The question considered is which biaxial strain in the (001) plane brings the minimum direct gap of Si6SnC7 (I-4m2) to 1.13 eV, with a tolerance of 0.01 eV. It is answered by PBE calculations in VASP 6.6.1. The search is restricted to the computed settings, namely -2, -1, 0, +1 and +2 %.

The first run, at 0 %, gives 1.10 eV. This is below the target. Since one run does not show which direction to take, a second run is made at -2 %, giving 1.16 eV.

A linear estimate from the last two results places the target near -1.0 %. The closest setting, -1 %, gives 1.13 eV. With 1.13 eV at -1 %, the target of 1.13 eV is met. In total, three runs were required.